Goal: find the strain along [001] under uniaxial stress at which ZnCd3S4 (Cm) has a minimum direct gap of 1.365 eV, within 0.004 eV. We use PBE+D3(BJ) calculations in SIESTA. Values are available at 0, +1, +2 and +3 %. Other settings have no entries.

First run: at 0 %, 1.450 eV.
The first run used a setting at one end of the range. Its result was too high. Only settings on one side are left. The next run uses +1 % and gives 1.425 eV.
A linear estimate places the target at about +3.4 %. So the next run is at +3 %, which gives 1.366 eV.
The result is within the tolerance, so no further run is needed.